Searching among crystals that contain sulfur for a given Debye temperature

To find a Debye temperature of 189.06 K, within 5.00 K, among 16 crystals that contain sulfur, we calculate the Debye temperature of single candidates in turn, with Stillinger-Weber in LAMMPS. Earlier calculations have already provided the volume per atom for all candidates. They are collected in the following table.

```
candidate       structure  volume per atom (Å³)
Zn3CdSe2S2            R3m                22.465
Zn4Te2SeS           P-42m                24.923
ZnCd5SeS5            P3m1                24.406
Cd5HgSeS5              Cm                25.350
CdHgSeS             I-4m2                26.410
Zn6TeS5              P3m1                21.490
Cd2Hg2SeS3           P3m1                25.699
Hg5Te4S               R3m                31.744
Cd3HgTe3S              Pm                31.454
ZnCd4HgS6              Pm                23.977
Zn5Hg2TeS6            R3m                22.599
ZnCd3TeSe2S            Pm                27.108
ZnCd8Hg3Se10S2         P1                26.871
Zn4HgS5             I-4m2                20.776
CdHg5S6              P31m                25.083
Zn6Cd6Te2SeS9        P31m                23.895
```

For crystals that contain sulfur, earlier results suggest that volume per atom and Debye temperature mostly move in opposite directions. A candidate with a larger volume per atom is therefore likely to have a lower Debye temperature, and we choose accordingly.

The search opens with Zn5Hg2TeS6. Its Debye temperature is 286.29 K. Since we are above the target, we choose a crystal with a larger volume per atom. ZnCd3TeSe2S, at 27.108 Å³, gives 258.27 K. Too high, then, and so the next candidate should have a larger volume per atom. We take Cd3HgTe3S (31.454 Å³) and find 191.55 K. This crystal meets the requirement, which completes the search.